This search targets a maximum zone-centre phonon frequency without LO shift of 220.5 cm⁻¹ (within 6.0 cm⁻¹) among 12 crystals that contain calcium. I calculate candidates one by one with PET-OMat-S+D3(BJ) in UPET 0.3.1. The volume per atom of each candidate is known from earlier calculations and is listed in the table below.

```
candidate    structure  volume per atom (Å³)
CaMg2BiAs         P3m1                 25.84
CaZn2SeS2         P3m1                 23.80
CaCdI4            P2/m                 37.42
Rb2CaSnIBr5       Pmmm                 39.14
Ca6GeO8          Fm-3m                 13.91
CaMgSi            Pnma                 21.84
CaCdI4            C2/m                 37.63
CaMg2BiP          P3m1                 24.78
Ca6SeS5          P-62m                 23.19
CaMgAsI           Pmm2                 35.49
BaCa2AsP          P4mm                 35.33
CaCdCl4           C2/m                 26.28
```

Among crystals that contain calcium, a larger volume per atom has mostly gone with a lower maximum zone-centre phonon frequency without LO shift in earlier results, and I rely on this to choose among the candidates. The first candidate is BaCa2AsP, for which I obtain 325.3 cm⁻¹. The value lies above the target, so I select Rb2CaSnIBr5, with a larger volume per atom of 39.14 Å³. I find 219.4 cm⁻¹. This crystal is the one sought, as its value is close enough to 220.5 cm⁻¹ to meet the tolerance.